The aim is to find the biaxial strain in the (001) plane at which the volume per atom of TaN (I4_1md) reaches 10.975 Å³, within 0.030 Å³, using r2SCAN calculations in VASP. We can run the calculations at -2, -1, 0, +1 and +2 %, and at no other settings.

Starting at 0 %, the calculation gives 10.823 Å³. So far the result is too low. It is known that stretching a crystal usually gives it more volume. Following this, the search moves to +1 % and obtains 10.992 Å³.

With this result inside the tolerance, no further runs are needed. By interpolation, the value would be exactly 10.975 Å³ at about +0.90 %.